Here the question is at which pressure the volume per atom of CoNiRuSi6 (I4mm) comes to 13.858 Å³ (within 0.030 Å³). Calculations with SevenNet-0 in SevenNet provide the answer. Runs are available at 0, 1.5, 3, 4.5 and 6 GPa and at no other settings.

Beginning at 3 GPa, we find 13.575 Å³.

The value so far is too low. Since pressure lowers the volume per atom, the next run moved to 0 GPa, which gave 13.838 Å³. This is within the tolerance of the target value, so the search ends here after two runs.